# The strain along [0001] under uniaxial stress at which HfB2 (P6/mmm) reaches a chosen transverse strain

We look for the strain along [0001] under uniaxial stress that brings the transverse strain of HfB2 (P6/mmm) to 0.14 %, allowing a deviation of 0.03 %. Each run uses LDA in GPAW. We are restricted to runs at -1.6, -0.8, +0.8 and +1.6 %.

A first run is made at -1.6 %, and it gives 0.33 %.

It is known that a crystal that is stretched in one direction usually shrinks across it. Since the value so far is too high, this points the search toward -0.8 %, and that setting gives 0.16 %. This meets the target of 0.14 % within the tolerance, and the search ends.